# On the formation energy of crystals that contain nitrogen and the search for a target value

To identify which of 12 crystals that contain nitrogen has a formation energy of -1.313 eV/atom within 0.080 eV/atom, we compute the formation energy of individual candidates sequentially with PBEsol in SIESTA. The following table gives the mean nearest-neighbour distance of the candidates, taken from previous calculations.

```
candidate    structure  mean nearest-neighbour distance (Å)
MgGeN2          Pna2_1                                1.929
Zr7NbN8           C2/m                                2.258
TaNbN2             P-6                                2.073
La2BrNF2         P-6m2                                2.522
ScInN2          P4/nmm                                2.231
NaH2N              I-4                                1.400
Sc2AlInN4         C2/m                                2.166
ZrHf4N5           Immm                                2.245
Ti5CN4            R-3m                                2.110
Na2H2IN             Pm                                1.879
Ge5SnN8             Pm                                1.868
NiN        zinc blende                                1.851
```

Among crystals that contain nitrogen, previous calculations indicate that a larger mean nearest-neighbour distance generally accompanies a lower formation energy, and the selection is made accordingly.

Calculation of the formation energy of Ti5CN4, the first candidate, gives -1.983 eV/atom. With the result too low, Na2H2IN is selected for its smaller mean nearest-neighbour distance (1.879 Å). Its calculated value is -0.513 eV/atom. Drawing a straight line through the last two points, the target corresponds to a mean nearest-neighbour distance near 2.005 Å. Of those left, TaNbN2 is closest at 2.073 Å, and its result is -1.568 eV/atom. A linear estimate from the two most recent results suggests a mean nearest-neighbour distance of approximately 2.026 Å. The nearest remaining candidate is MgGeN2, with 1.929 Å, which yields -0.793 eV/atom. The search thus closes without a result. Within the framework of the guiding rule, the results indicate that the wanted crystal should have a mean nearest-neighbour distance from 1.929 Å to 2.073 Å, a range that contains none of the untried candidates. The closest result, obtained for TaNbN2, was -1.568 eV/atom.